## Target refractive index within a set of crystals of two elements

Using PBE+D3(BJ) in Quantum ESPRESSO 7.5, we calculate the refractive index of 10 crystals of two elements one by one until one reaches 1.51 within 0.04. Before these calculations, all structures had been relaxed with PBEsol. Known band gap of the candidates, from earlier calculations:

```
candidate,structure,band gap (eV)
KCl,rock salt,5.266
GaP,zinc blende,1.586
RbCl,rock salt,5.057
BN,wurtzite,5.255
CsCl,rock salt,5.037
NaCl,rock salt,5.197
La2O3,P-3m1,3.889
NaBr,rock salt,4.234
AgCl,rock salt,0.903
SiC,zinc blende,1.370
```

For crystals of two elements, earlier results link a larger band gap mostly to a lower refractive index. The next candidate is chosen accordingly. We start with GaP. Its refractive index comes out as 3.21. Too high. We move to a larger band gap and take KCl (5.266 eV), which gives 1.53. This crystal fits the target within tolerance, so the search stops here.